Target: bulk modulus = 150 GPa ± 5 GPa. Candidates: 11 crystals of space group P2_1/m. Method: PET-MAD-S 1.6 in UPET 0.3.1, one candidate per run. The volume per atom of each candidate is known from earlier calculations and is listed below.

```
candidate  volume per atom (Å³)
Ti2SiGe                    15.4
CuAu2Sn                    17.8
CdSb2                      28.4
CdAg2Sn                    20.1
TiIrSi2                    14.1
HfTaSi4                    15.3
In2AsP                     27.3
ZrVSi2                     15.3
PbSeO3                     16.0
PtIrSi2                    14.7
SrSeO3                     15.3
```

Rule from earlier results, limited to crystals of space group P2_1/m: a larger volume per atom mostly goes with a lower bulk modulus. This rule guides the choice.

Run 1: PtIrSi2, 175 GPa. The result exceeds the target. The next candidate has a larger volume per atom: CuAu2Sn (17.8 Å³), giving 93 GPa. From a straight line through the two latest results, the volume per atom sought is about 15.6 Å³, so Ti2SiGe, whose volume per atom of 15.4 Å³ is nearest among those remaining, is calculated next. It gives 130 GPa. The result falls short of the target. The next candidate has a smaller volume per atom: HfTaSi4 (15.3 Å³), giving 147 GPa. With this result the crystal matches the target of 150 GPa within the tolerance, and the search stops.